Among 12 crystals that contain aluminium, find one with a mean nearest-neighbour distance of 2.708 Å to within 0.030 Å. Each candidate needs its own PBE calculation in CP2K. We start from the mean atomic mass, which is known for all candidates:

| candidate | structure | mean atomic mass (u) |
|---|---|---|
| Ti3TaAl6Ni2 | P2/m | 50 |
| Al2Ga2InP5 | R3m | 46 |
| LuSc2AlO6 | R3 | 39 |
| AlGa2AsN2 | P3m1 | 45 |
| Al2CuPt | P-3m1 | 78 |
| AlNiCuW | P4mm | 83 |
| AlCdNiCu | F-43m | 65 |
| AlGa2InAs2N2 | Pmm2 | 57 |
| GaAlN2 | P3m1 | 31 |
| K2NaAlF6 | Fm-3m | 24 |
| LaAl2Ge2 | P-3m1 | 68 |
| Al6SbAs3P2 | Cm | 48 |

Among crystals that contain aluminium, a higher mean atomic mass mostly goes with a larger mean nearest-neighbour distance. We use this to choose the next candidate.

1. First up is AlCdNiCu, with a result of 2.657 Å.
2. A higher mean atomic mass should bring the value up. So we try LaAl2Ge2, at 68 u. The result is 2.698 Å.

That matches 2.708 Å. The search ends after two runs.